**Selecting among crystals that contain magnesium by cohesive energy**

The task is to find which of 11 crystals that contain magnesium has a cohesive energy of 5.9 eV/atom, within 0.1 eV/atom. The cohesive energy is computed with PBEsol in VASP 6.6.1, one candidate at a time. Structural relaxation was done separately, with HSE06, ahead of the calculations reported here.

Each candidate's mean atomic mass is known beforehand and appears in the table below.

| candidate | structure | mean atomic mass (u) |
|---|---|---|
| MgCN2 | R-3m | 16.1 |
| MgTe | wurtzite | 76.0 |
| MgSe | zinc blende | 51.6 |
| MgCdS2 | P3m1 | 50.2 |
| MgSe | rock salt | 51.6 |
| MgTe | rock salt | 76.0 |
| MgS | wurtzite | 28.2 |
| MgZnS2 | P3m1 | 38.5 |
| MgZnO2 | P3m1 | 30.4 |
| MgCdSe2 | P-4m2 | 73.7 |
| MgO | wurtzite | 20.2 |

In earlier results for crystals that contain magnesium, candidates with a higher mean atomic mass mostly showed a lower cohesive energy. That trend guides the selection here.

The calculation for MgSe (zinc blende), our first candidate, returns 3.6 eV/atom.

The result falls short, so we pick MgCN2, with a lower mean atomic mass of 16.1 u. Its result is 5.9 eV/atom.

This is close enough to the target, and the search among the candidates ends here after two runs.